Search for GaAlN2 (P3m1): at what thickness of a film with (11-20) faces is the mean nearest-neighbour distance equal to 1.8697 Å, within 0.0010 Å? Each run is a MACE-MPA-0+D3(BJ) calculation in MACE. Runs are available only at 4.8, 6.3, 7.9 and 9.5 Å.

Run 1 at 4.8 Å gives 1.8469 Å.

The first run sat at an extreme setting and came out too low. That leaves settings on one side only. 7.9 Å is next. It gives 1.8676 Å.

The last step went the right way, but not far enough. The next run is at 9.5 Å, further on. It gives 1.8703 Å.

That is close enough to 1.8697 Å. Search done after three runs.